To find which of 9 crystals that contain gallium reaches an elastic constant C33 of 55.31 GPa (within 6.00 GPa), I ran PET-OMAD-S in UPET on one candidate after another. For each candidate, the mean nearest-neighbour distance is known from earlier calculations and is shown below.

| candidate | structure | mean nearest-neighbour distance (Å) |
|---|---|---|
| GaIn2S3 | P-3m1 | 2.72 |
| Sc3GaIn2N6 | P31m | 2.04 |
| MgGa3Pt | I4mm | 2.58 |
| Ga3AsN2 | I-4m2 | 2.06 |
| SrGaGeH | P3m1 | 2.11 |
| Y2AlGa2N5 | I-4m2 | 2.02 |
| ScAl2Ga3N6 | P-4m2 | 1.94 |
| Ga2InBiAs2 | P3m1 | 2.52 |
| VGaC2 | P6_3mc | 1.90 |

In earlier results for crystals that contain gallium, the ones with a larger mean nearest-neighbour distance mostly had a lower elastic constant C33, which is what I used here. The first run, on Ga3AsN2, gives 173.90 GPa. Since the value is too high, the next choice is Ga2InBiAs2, whose mean nearest-neighbour distance is larger at 2.52 Å. The result is 96.12 GPa. With the value too high, the next candidate is GaIn2S3, with a larger mean nearest-neighbour distance (2.72 Å). It yields 55.41 GPa. This is the one, and the search ends here.